For NbW2Si6 (Fmmm), the strain along [001] under uniaxial stress is sought at which the density comes to 8.589 g/cm³, within 0.010 g/cm³. Each run is a calculation with PBEsol in VASP. The set of settings at which calculations were possible is limited to -2, -1, 0, +1 and +2 %.

The first calculation, at -1 %, gives 8.530 g/cm³. Given that the present result is too low, and given that stretching a crystal usually lowers its density, the appropriate next setting is -2 %. It gives 8.592 g/cm³.

The target is thus reached within the tolerance, and the search ends here. An interpolation between the runs places the exact value of 8.589 g/cm³ at approximately -1.95 %.